Screening crystals that contain silver for a given density

This brief looks among 13 crystals that contain silver for one with a density of 10.61 g/cm³, with a tolerance of 0.30 g/cm³. Runs use PBEsol in VASP 6.6.1, one candidate at a time.

The table shows the mean atomic mass, which is known for all candidates.

| candidate | structure | mean atomic mass (u) |
|---|---|---|
| In2CuAg3Au2 | Pmm2 | 126.34 |
| LaAgSeO | P3m1 | 85.44 |
| Ni2AgPdSi4 | Pm | 55.50 |
| Ag3PbP7 | P2_1/m | 67.97 |
| CuAg5As2S8 | C2 | 63.08 |
| AgNbO3 | P4/mbm | 49.75 |
| CoCu3Ag | Imm2 | 71.49 |
| AgMo4 | I4/mmm | 98.33 |
| Li2AgF6 | P4_2/mnm | 26.19 |
| NiAgRu6 | P-6m2 | 96.62 |
| Ni3Ag2Sn2 | C2/m | 89.89 |
| AgMo | Cmme | 101.91 |
| AgRu | Pmma | 104.47 |

Among crystals that contain silver, a higher mean atomic mass has mostly gone with a higher density in earlier results. This guides which candidate I try next.

The search begins with In2CuAg3Au2, with a density of 11.95 g/cm³. Above the target, so the next candidate should have a lower mean atomic mass. AgRu, at 104.47 u, gives 11.49 g/cm³. A straight line through the last two results puts the target at a mean atomic mass of about 62.63 u. Of those left, CuAg5As2S8 comes nearest (63.08 u), and it gives 4.97 g/cm³. The linear estimate from the last two runs is a mean atomic mass near 98.88 u. The closest remaining candidate is AgMo4, at 98.33 u. It gives 10.37 g/cm³. This is the crystal I was looking for, so the search ends here.